**Searching crystals that contain strontium for a target refractive index**

The task is to find which of 14 crystals that contain strontium has a refractive index of 2.16, within 0.02. The refractive index is calculated for one candidate at a time, with LDA in VASP. For each candidate, the band gap is known from previous calculations. The table collects these values.

| candidate | structure | band gap (eV) |
|---|---|---|
| SrCaSn2O6 | Imm2 | 2.350 |
| Sr2TiSnO6 | I4/m | 3.201 |
| SrTiO3 | cubic perovskite | 1.800 |
| SrZr2PbO6 | Fm-3m | 2.980 |
| SrCaZr2O6 | Imm2 | 3.687 |
| SrSe | rock salt | 1.878 |
| Sr2HfTiO6 | P4mm | 2.545 |
| Sr2ZrPdO6 | Fm-3m | 1.479 |
| BaSrZrPdO6 | F-43m | 1.356 |
| Sr2IBr3 | P-6m2 | 2.925 |
| SrZr2PbO6 | Pmm2 | 3.405 |
| SrO | rock salt | 3.068 |
| BaSrZrTiO6 | F-43m | 2.363 |
| SrZrO3 | cubic perovskite | 3.286 |

Earlier results for crystals that contain strontium show a trend. Those with a larger band gap mostly have a lower refractive index. This guides the choice. The rule applies only to crystals that contain strontium. First candidate: BaSrZrTiO6. The calculation gives 2.35. The result is too high. Next comes SrZr2PbO6 (Fm-3m), with a larger band gap of 2.980 eV. Its value is 2.40. The value for SrZr2PbO6 (Fm-3m) lies further off than before. Other things besides the band gap matter. The search proceeds. Since the result exceeds the target, SrCaZr2O6 follows, with a larger band gap of 3.687 eV, and yields 2.16. The match is found. The search ends here, after three runs.